We are looking for a crystal with a shear modulus of 91 GPa, within 5 GPa, among 9 crystals that contain carbon. The shear modulus of each candidate is calculated with PET-OMAD-S in UPET 0.3.1, one by one. We can start from earlier results, which give the following values of volume per atom for the candidates.

| candidate | structure | volume per atom (Å³) |
|---|---|---|
| GeSn6C5 | Pmm2 | 17.549 |
| Ti4Ta2NbMoC8 | Pm | 10.330 |
| Hf4CN | I-4m2 | 15.808 |
| Zr2Hf5C7 | I4/mmm | 12.386 |
| Hf2TaNbC4 | I4/mmm | 11.545 |
| ZrSi3Ge3C | P3m1 | 19.642 |
| Si5Ge4SnC2 | Pm | 17.504 |
| Si4GeC | P-1 | 16.631 |
| TaNb4C5 | P-6m2 | 11.326 |

Among crystals that contain carbon, a larger volume per atom has mostly gone together with a lower shear modulus in earlier results. That helps decide which candidate to try.

1. First up is TaNb4C5, and its shear modulus is 115 GPa.
2. The value lies above the target. A crystal with a larger volume per atom should help, so Zr2Hf5C7 (12.386 Å³) is next, giving 152 GPa.
3. Zr2Hf5C7 breaks the rule of thumb. Its result lies further from the target, which shows that the volume per atom alone does not decide the outcome. To bring the value down, the next candidate is Si4GeC, whose volume per atom is larger at 16.631 Å³. The result is 67 GPa.
4. The last two results, joined by a straight line, reach the target at a volume per atom of about 15.432 Å³. Among the remaining crystals, Hf4CN is nearest with 15.808 Å³, giving 89 GPa.

That matches the target of 91 GPa, so this crystal is the one the search was after.